Searching among crystals that contain aluminium for a chosen band gap

Which of 15 crystals that contain aluminium has a band gap of 1.7 eV, within 0.1 eV? To answer this, the band gap of one candidate after another is calculated with rSCAN in VASP. The geometries of the crystals come from an earlier relaxation with r2SCAN.

Each candidate's mean atomic mass, which is already available, is given in the table below.

| candidate | structure | mean atomic mass (u) |
|---|---|---|
| AlGa2As2P | Imm2 | 57.9 |
| SrHfAl2O6 | P4/mmm | 41.6 |
| Al2Ga2SbAs3 | Pm | 67.5 |
| GaAl3N4 | Pmm2 | 25.8 |
| Al3Sb2As | Imm2 | 66.6 |
| TaAl3Rh2 | P4mm | 78.0 |
| AlGa2InSbAs3 | Cm | 78.5 |
| Al2Ni | I4/mcm | 37.6 |
| AlInAg2Te4 | I-4 | 108.5 |
| AlGaIn2As2N2 | Pc | 63.0 |
| Al6AuSn | P4/nmm | 59.7 |
| Sr2NbAlO6 | P4/mmm | 39.1 |
| AlIn2Sb3 | I-4m2 | 103.7 |
| Ga3AlN4 | P3m1 | 36.5 |
| ScAlN2 | R3m | 25.0 |

In earlier results for crystals that contain aluminium, candidates with a higher mean atomic mass have mostly had a smaller band gap. This is used here to narrow the choice. The first candidate is Al3Sb2As, and its band gap comes out as 1.3 eV. As the result falls short of the target, we turn to a crystal with a lower mean atomic mass, namely AlGa2As2P (57.9 u), which yields 1.7 eV. The result falls within the tolerance, so this crystal is the one sought, found after two runs.